At what biaxial strain in the (001) plane is the band gap of AlPO4 (I-4) 6.557 eV, to within 0.007 eV? We find out with r2SCAN calculations in the unnamed plane-wave code. Runs are possible only at -2.25, -1.5, -0.75 and 0 %.

A run at 0 % opens the search with 6.500 eV.

The opening run takes an extreme setting. Its value comes out too low, so only the settings on one side stay in play. Next is −0.75 %, which gives 6.535 eV.

By a straight line through the two latest runs, the target falls at about −1.22 %. The closest setting, −1.5 %, yields 6.569 eV.

No setting reaches 6.557 eV within the tolerance. −1.5 % and −0.75 % are neighbours, and their results bracket the target, but neither lies within the tolerance. The closest is −1.5 %, with 6.569 eV. A straight line between the two results reaches 6.557 eV at about −1.24 %.